## Which of the films with (111) faces reaches a chosen surface energy

Among 14 films with (111) faces, we seek a surface energy of 3.480 J/m², allowing a deviation of 0.100 J/m². Calculations with PBEsol in VASP proceed one candidate at a time. Previous calculations provide the mean nearest-neighbour distance of all candidates, and the following table summarizes them.

| candidate | crystal structure | film | mean nearest-neighbour distance (Å) |
|---|---|---|---|
| Mo(111) | bcc | 5.4 Å | 2.509 |
| Fe3W(111) | Cu3Au type | 6.2 Å | 2.488 |
| K2S(111) | antifluorite | 17.0 Å | 3.175 |
| InPt3(111) | Cu3Au type | 9.2 Å | 2.774 |
| TiAl2(111) | fluorite | 17.8 Å | 2.634 |
| ZnAg3(111) | Cu3Au type | 11.5 Å | 2.817 |
| Ru(111) | fcc | 6.5 Å | 2.600 |
| LiAu3(111) | Cu3Au type | 6.9 Å | 2.793 |
| Nb(111) | bcc | 3.8 Å | 2.543 |
| ZnAu3(111) | Cu3Au type | 7.0 Å | 2.817 |
| YSn3(111) | Cu3Au type | 8.0 Å | 3.175 |
| ScPd3(111) | Cu3Au type | 9.1 Å | 2.716 |
| In(111) | bcc | 8.6 Å | 3.159 |
| Ag(111) | fcc | 4.7 Å | 2.865 |

The choice of the next candidate follows a trend seen in earlier results for films with (111) faces: a larger mean nearest-neighbour distance mostly comes with a lower surface energy.

The search starts with TiAl2(111). Its surface energy is 1.390 J/m².

Since the result falls short of the target, the next candidate has a smaller mean nearest-neighbour distance. We take Mo(111) (2.509 Å) and find 3.411 J/m².

The crystal therefore satisfies the condition, and the search stops here.